Among 12 single layers that contain sulfur, I searched for one with a minimum direct gap within 0.05 eV of 1.09 eV, calculating the candidates one at a time with rev-vdW-DF2 in VASP. The following table shows, for every candidate, the mean nearest-neighbour distance known from earlier calculations.

| candidate | mean nearest-neighbour distance (Å) |
|---|---|
| SnSeS | 2.6492 |
| MoTeS | 2.5271 |
| Mo2SeS3 | 2.4267 |
| ZrSn2Se3S3 | 2.6082 |
| ZnSnS2 | 2.4387 |
| W3Se2S4 | 2.4416 |
| As4Te3S3 | 2.5440 |
| ZrSeS | 2.6073 |
| GeBiSbS4 | 2.6777 |
| SnSO4 | 1.6053 |
| Pt3Se4S2 | 2.4506 |
| GaSb3Te2SeS3 | 2.6698 |

I relied on a trend seen in earlier results for single layers that contain sulfur: where the mean nearest-neighbour distance is larger, the minimum direct gap mostly falls. I started with ZrSeS, which gives 1.22 eV. The result lies above the target, so the next candidate was SnSeS, with a larger mean nearest-neighbour distance of 2.6492 Å. Its result is 1.30 eV. The result for SnSeS moved away from the target, against the rule of thumb, so the mean nearest-neighbour distance is not all that counts. I continue the search. Since the result is too high, the next candidate has a larger mean nearest-neighbour distance. I chose GeBiSbS4 (2.6777 Å), which gives 1.09 eV. So this is the crystal that the search was meant to find, reached after three runs.